The formation energy of crystals that contain indium: a targeted search

The aim is to find, among 10 crystals that contain indium, a crystal whose formation energy is -1.927 eV/atom to within 0.080 eV/atom. Candidates were calculated one after another using LDA in VASP.

For each candidate, the mean nearest-neighbour distance has already been calculated. These values are collected below.

| candidate | structure | mean nearest-neighbour distance (Å) |
|---|---|---|
| InNiCu | P3m1 | 2.5450 |
| GaIn3Bi4 | P-43m | 2.7908 |
| ScInCu2O4 | P2/m | 1.8816 |
| GaIn7As8 | Pm | 2.5660 |
| ScInSi2O7 | C2 | 1.7101 |
| AlIn2AsP2 | P-3m1 | 2.6410 |
| Sc5InN6 | P-3m1 | 2.2247 |
| GaIn3Se4 | I-42m | 2.6485 |
| InCuTe2 | P4/mmm | 2.8596 |
| Ga2InAs2P | P3m1 | 2.4181 |

Among crystals that contain indium, a larger mean nearest-neighbour distance has in earlier results mostly gone together with a higher formation energy, and the search makes use of this.

1. Starting with GaIn7As8, the result is -0.210 eV/atom.
2. The value lies above the target. Sc5InN6, whose mean nearest-neighbour distance is smaller at 2.2247 Å, is therefore calculated next and gives -1.921 eV/atom.

Since the value is within the tolerance, this crystal is identified as the one sought, and no further candidates need to be examined.